# The volume per atom of AlW2N3 (Immm) as a function of pressure: locating a target value

We look for the pressure that brings the volume per atom of AlW2N3 (Immm) to 9.230 Å³, allowing a tolerance of 0.020 Å³. The calculations use PET-MAD-S 1.6 in UPET. Calculations are available only at 0, 4, 8, 12 and 16 GPa, so the answer has to be one of these settings.

The first run, at 16 GPa, gives 9.041 Å³.
At present the result is too low. We know that pressure lowers the volume per atom, and this points towards 8 GPa. That setting gives 9.242 Å³.
We have thus reached 9.230 Å³ within the tolerance, and the search finishes here.
Interpolation between the calculated points puts the setting for exactly 9.230 Å³ at about 8.48 GPa.